For BN (P6_3/mmc), we look for the biaxial strain in the (0001) plane at which the band gap equals 3.438 eV within 0.020 eV. Each run uses LDA (VWN) in FLEUR MaX-R8.1. The geometries rest on rev-vdW-DF2, with which we relax each crystal before the calculations reported here. We can run the calculation only at -2, -1, 0, +1 and +2 %.

The search opens with a run at +1 %. It yields 3.285 eV. Too low a value and only one run leave the direction open. A second calculation at -1 % returns 3.439 eV. The value falls within the tolerance, which concludes the search. The runs, interpolated, give 3.438 eV exactly at about -0.99 %.